**Tuning the Fermi velocity of Hf2Pd (I4/mmm) by biaxial strain in the (001) plane**

For Hf2Pd (I4/mmm), the Fermi velocity depends on the biaxial strain in the (001) plane. This search finds the biaxial strain in the (001) plane that gives a Fermi velocity of 5.03 ×10⁵ m/s, within 0.02 ×10⁵ m/s. The calculations are done with r2SCAN in the unnamed code. Runs are possible only at the following settings: -1, -0.5, 0, +0.5 and +1 %.

Run one uses 0 %. It yields 4.94 ×10⁵ m/s. This value is too low. A single run does not show which direction raises it. A second run is therefore made at +0.5 %. It gives 5.02 ×10⁵ m/s. This value lies within the tolerance. The search is complete after two runs.